### The thickness of a film with (11-20) faces at which NbWCN (P3m1) reaches the density of states near the Fermi level I was after

Using r2SCAN in VASP, I looked for the thickness of a film with (11-20) faces at which the density of states near the Fermi level of NbWCN (P3m1) equals 0.49 states/eV per atom to within 0.01 states/eV per atom. I could only run the calculations at 4.4, 5.8, 7.3 and 8.7 Å, so the answer has to come from those settings.

My first run, at 5.8 Å, gives 0.59 states/eV per atom. Too high, but a single run does not show which way the value moves. A second run at 7.3 Å gives 0.52 states/eV per atom.

That step went the right way but not far enough, so I went further, to 8.7 Å. It gives 0.49 states/eV per atom. This falls within the tolerance, and I stopped there.